### Locating a wanted bulk modulus among crystals that contain barium

Which of 10 crystals that contain barium reaches a bulk modulus of 56 GPa, within 5 GPa? To answer this, the bulk modulus is calculated with MACE-MPA-0 in MACE, one candidate after another. The table below gives the mean nearest-neighbour distance of the candidates, taken from earlier calculations.

```
candidate   structure  mean nearest-neighbour distance (Å)
Ba2Sn3PbO9     P4/mmm                               2.2483
Ba2TaBiO6        C2/m                               2.1977
BaMg4          I4/mmm                               3.1883
CsBaI3           Cmcm                               3.5595
BaAu4As2         R-3m                               2.7875
Ba3GaO5        I4/mcm                               2.2635
BaCaGa8          Cmmm                               2.7743
BaLi2O2      I4_1/amd                               2.0032
BaSr2Nb3O9      P-3m1                               2.2084
Ba2MnNiO6      P4/mmm                               2.1388
```

Among crystals that contain barium, a larger mean nearest-neighbour distance has mostly gone together with a lower bulk modulus in earlier results, which provides a guide for the search. The first crystal calculated is Ba2Sn3PbO9, which gives 136 GPa. Because the value exceeds the target, BaMg4 is tried next, since its mean nearest-neighbour distance of 3.1883 Å is larger. It returns 23 GPa. Drawing a straight line through the two most recent results places the target near a mean nearest-neighbour distance of 2.9138 Å, so BaAu4As2, the closest of those left at 2.7875 Å, is calculated next and yields 54 GPa. With this result, the crystal in question is identified as the one that was sought, after three runs in total.